The question is at which thickness of a film with (11-20) faces the surface energy of ScInN2 (R-3m) reaches 2.347 J/m², within 0.010 J/m². This can be answered with calculations using r2SCAN in the unnamed plane-wave code. The set of settings is fixed at 4.9, 8.2, 11.5 and 14.8 Å, and runs outside that set are not possible.

Starting at 11.5 Å, the calculation gives 2.304 J/m².

The value is below the target. With only one point the direction is unknown, so I tried 8.2 Å next, which gives 2.345 J/m². That is within tolerance of the target, so the search stops here.